We determine, with PBE calculations in VASP, the biaxial strain in the (0001) plane that brings the volume per atom of MgZnSeS (P3m1) to 24.31 Å³ within 0.07 Å³. The available settings are limited to -1.5, 0, +1.5 and +3 %.

A first calculation at 0 % gives 23.38 Å³. Given that stretching a crystal usually gives it more volume and that the present value is too low, the next run uses +1.5 %. Its result is 23.84 Å³. A linear estimate from the last two runs places the target near +3.0 %. The closest setting that can be run is +3 %, and it gives 24.30 Å³. This meets the target of 24.31 Å³ within the tolerance, and no further runs are needed.